**Value of the pressure for a chosen lattice parameter a in AlBN2 (Pmm2)**

The lattice parameter a of AlBN2 (Pmm2) should reach 2.769 Å, within 0.001 Å. The pressure needed for this is found from rVV10 calculations in the unnamed code. Calculations are available only at the following settings: 0, 1.5, 3, 4.5 and 6 GPa.

The run at 0 GPa comes first and gives 2.776 Å. Because pressure usually shortens the lattice parameters and the value so far is too high, 1.5 GPa is the setting to try next. It gives 2.769 Å. With this value inside the tolerance, the search is complete after two runs.